Finding the biaxial strain in the (0001) plane that gives ZnSnO3 (R32) the wanted density

The task is to find out at which biaxial strain in the (0001) plane the density of ZnSnO3 (R32) equals 6.738 g/cm³, within 0.010 g/cm³, using calculations with PBEsol in VASP 6.6.1. Only the settings -2, -1, 0, +1 and +2 % can be used for the runs, so we have to pick from this list.

The calculation at +1 % comes first and gives 6.666 g/cm³. Our result is too low, so we need to move the setting. We know that stretching a crystal usually lowers its density. That points us to −1 %, which gives 6.814 g/cm³. A linear estimate based on the last two runs points to about 0.0 %. At 0 %, the nearest available setting, the result is 6.740 g/cm³. We have hit the target of 6.738 g/cm³ closely enough, so no more runs are needed. In total the search took three runs.